Screening crystals that contain bismuth for a prescribed mean nearest-neighbour distance

Among 10 crystals that contain bismuth, we look for one with a mean nearest-neighbour distance of 2.879 Å within 0.040 Å. The mean nearest-neighbour distance is calculated for one candidate at a time with PBEsol in GPAW 26.7.0. Below, each candidate is listed with its known mean atomic mass.

```
candidate   structure  mean atomic mass (u)
La2AlBiO6      P4/mmm                    61
SrCaFeBiO6      F-43m                    49
AlFeBi2O6          R3                    60
In3Bi2Sb         P3m1                   147
Pt4Bi5P3           R3                   160
RbK2BiBr6       Fm-3m                    85
Tl2BiSbS4        C2/m                   108
K2Pb3Bi          R-3m                   151
AlBiSb2         P-4m2                   120
BiSbS3             C2                    85
```

Earlier results are available for crystals that contain bismuth. They show that the mean nearest-neighbour distance mostly rises with the mean atomic mass, so a higher mean atomic mass points to a larger mean nearest-neighbour distance. This guides the selection.

1. The search starts with AlBiSb2, which gives 2.763 Å.
2. This result is too low, so the next candidate should have a higher mean atomic mass. It is In3Bi2Sb, with a mean atomic mass of 147 u, and gives 2.857 Å.

This crystal is the one that was sought. Its value matches the target of 2.879 Å within the tolerance.